# Search over biaxial strain in the (001) plane for a chosen net spin moment per atom of Mn5Fe5Si2B4 (Cm)

This search looks for the biaxial strain in the (001) plane at which the net spin moment per atom of Mn5Fe5Si2B4 (Cm) equals 1.046 μB within 0.008 μB. Each run is a PBEsol calculation in the unnamed plane-wave code. The workflow only runs at a fixed set of settings, so I can choose among -3, -2, -1 and 0 % and no other values.

At -3 %, the first calculation yields 0.887 μB. Because the first run, at the end of the range, gave a value that was too low, I could only move in one direction. I chose -2 % and obtained 0.949 μB.

The straight line through the last two results crosses the target at about -0.4 %. At the nearest setting, 0 %, I get 1.043 μB. That is within the tolerance, so the search stops here.